At what pressure is the lattice parameter a of TaAlCoRu (P4mm) equal to 3.0489 Å, within 0.0010 Å? We settle this with PBEsol calculations in VASP. Only the settings 0, 2, 4 and 6 GPa can actually be computed here.

Starting at 0 GPa, we obtain 3.0664 Å.
So far the result is too high. We know that pressure usually shortens the lattice parameters. That points us to 2 GPa, and this run gives 3.0573 Å.
A straight line through the last two runs reaches the target at about 3.8 GPa. The nearest available setting is 4 GPa, and it gives 3.0484 Å.
That is within the tolerance, so the search ends here after three runs.